Calculations with GLLB-SC in GPAW 26.7.0 determine at which pressure the band gap of Al7GaN8 (P3m1) comes to 5.51 eV within 0.01 eV. Before computing these values, we optimize the structures with PBE. The available settings are limited to 0, 1.5, 3 and 4.5 GPa.

Our starting point is 0 GPa, with a result of 5.30 eV. Since the first run starts from the edge of the range and gives too low a value, the search can only move one way. The run with 1.5 GPa follows and gives 5.37 eV. From a straight line through the two most recent runs, the target lies at roughly 4.5 GPa. At 4.5 GPa, the closest available setting, we find 5.51 eV. The search therefore ends after three runs, since the result falls within the tolerance.